To find which of 11 crystals of space group C2/m reaches a density of states near the Fermi level of 0.69 states/eV per atom, to within 0.02 states/eV per atom, the candidates go through PBEsol calculations in CP2K one at a time.

Earlier calculations give the mean nearest-neighbour distance of each candidate, as listed below.

```
candidate	mean nearest-neighbour distance (Å)
NbW2Si6	2.6294
In2Ni3Sb2	2.5707
VCr2Te4	2.7241
Zr4ZnPt	2.8673
In2Ni3Bi2	2.6712
Mo2As3	2.5278
Ni3Sn2Sb2	2.6036
TiNb4N5	2.1483
MgAlMo4	2.6706
Cu3Pt	2.5530
VW2Si6	2.5687
```

Earlier results for crystals of space group C2/m show that those with a larger mean nearest-neighbour distance mostly have a higher density of states near the Fermi level. This guides the choice of the next candidate.

The search starts with In2Ni3Bi2, whose density of states near the Fermi level turns out to be 0.52 states/eV per atom.

The result lies below the target. We move to a crystal with a larger mean nearest-neighbour distance, Zr4ZnPt (2.8673 Å), and get 0.70 states/eV per atom.

This is the crystal the search was looking for, found after two runs.